To settle which thickness of a film with (100) faces yields a mean nearest-neighbour distance of 1.880 Å for HfSi4C5 (I-4), within 0.004 Å, a series of r2SCAN calculations was run in the unnamed plane-wave code. Runs are available at 3.5, 7.1, 10.6 and 14.1 Å and at no other settings.

A first calculation at 7.1 Å yields 1.853 Å. The result lies below the target. To find out which way to go, a second run is made at 10.6 Å, and it gives 1.871 Å. That moved in the right direction without quite getting there, and a run further on at 14.1 Å gives 1.880 Å. With that, the target of 1.880 Å is met within the tolerance, and three runs turned out to be enough.